Here we search 14 crystals that contain silicon for a band gap of 7.14 eV, to within 0.20 eV. Each candidate is calculated in turn with G0W0@PBE, using VASP. Structure relaxation was done separately, with PBEsol, ahead of the calculations reported here.

The table below gives the known mean atomic mass of each candidate.

```
candidate	mean atomic mass (u)
SiGe3O8 (Cmmm)	31
Na4SiGeO6 (Cm)	24
Si3Ge (Imm2)	39
TiSi2SnO8 (P3)	29
Si2Ge (Imm2)	43
TiSiO4 (F-43m)	23
ZnSiO3 (R-3)	28
Si5SnC6 (P31m)	28
SiC3 (P-4m2)	16
ZrSiO4 (Cmmm)	31
OsSi (P2_13)	109
Ag2SiF6 (Fm-3m)	40
SiGeN2O (P2_1)	29
CdSiO3 (Cm)	38
```

Earlier results for crystals that contain silicon show that those with a higher mean atomic mass mostly have a smaller band gap, which helps guide the choice. The first candidate is SiGe3O8, with a band gap of 4.55 eV. Since the value falls short, we turn to TiSiO4, with a lower mean atomic mass of 23 u. The result is 7.10 eV. This crystal fits the target, and the search ends here.